# Step by step: setting the volume per atom of Mg (hcp) with the pressure

Our goal is a volume per atom of 19.97 Å³ for Mg (hcp), within 0.10 Å³, and the setting we can change is the pressure. We find it by running PET-OMat-S calculations in UPET 0.3.1. To answer this, we work with a short list of settings: 0, 1.5, 3 and 6 GPa. No other settings can be used for the runs.

We begin at 0 GPa. This first run gives 22.67 Å³. The value so far is too high. We know that pressure lowers the volume per atom, so the next setting should lie on the side this points to. We try 3 GPa, which gives 21.00 Å³. A straight line through the last two runs reaches the target at about 4.9 GPa. The nearest setting available is 6 GPa, and it gives 19.91 Å³. Because this is within the tolerance, the search is finished after three runs.